At which biaxial strain in the (0001) plane does the effective hole mass of GaIn3Te2S2 (P3m1) reach 0.384 mₑ, within 0.005 mₑ? Calculations with r2SCAN+D3(BJ) in VASP 6.6.1 are used to answer this question. Within this study, a crystal can be computed at -0.75, 0, +0.75 and +1.5 % only.

Starting at 0 % gives a value of 0.342 mₑ. Because the value is below the target and its trend is not yet known, the next run is placed at -0.75 %. It gives 0.385 mₑ. That is close enough to the target of 0.384 mₑ, so the search stops after two runs. Interpolation suggests that the precise value of 0.384 mₑ lies at around -0.733 %.